Search among crystals of space group Pmn2_1 for a given mean nearest-neighbour distance

For 9 crystals of space group Pmn2_1, the aim is to find one with a mean nearest-neighbour distance of 2.5379 Å (tolerance 0.0200 Å). The mean nearest-neighbour distance was obtained one candidate at a time, using PBEsol in VASP 6.6.1. Already known for each candidate is the mean atomic mass, as listed here:

| candidate | mean atomic mass (u) |
|---|---|
| HfTaCN | 96.4 |
| Cs4PF | 96.9 |
| Zr2SiPb | 104.4 |
| AgSbF4 | 50.9 |
| ZrTaSi2 | 82.1 |
| NbCo2SbS2 | 66.1 |
| MgCdSe2 | 73.7 |
| FeNiSi2 | 42.7 |
| GaNi2Sb | 77.2 |

For crystals of space group Pmn2_1, earlier results show that a higher mean atomic mass mostly goes with a larger mean nearest-neighbour distance. This was used to guide the choice. The search begins with GaNi2Sb. Its mean nearest-neighbour distance comes out as 2.4188 Å. The value is too low. A candidate with a higher mean atomic mass, ZrTaSi2 at 82.1 u, was calculated next and yields 2.5331 Å. The search therefore stops here, since this is the crystal that was sought.